Here the question is at which biaxial strain in the (001) plane the strain normal to the plane of TaNbP2 (Imm2) comes to -1.8 % (within 0.2 %). Calculations with SevenNet-l3i5 in SevenNet provide the answer. Runs are available at -1.6, -0.8, +0.8 and +1.6 % and at no other settings.

At -0.8 %, the starting point, the result is 0.9 %. The value so far is too high. Since a crystal that is stretched in a plane usually gets thinner across it, the next run moved to +0.8 %, which gave -0.8 %. The linear estimate based on the last two runs is about +1.74 %. Running at +1.6 %, the nearest setting on offer, gives -1.7 %. The result falls within the tolerance, so this setting is the one we keep.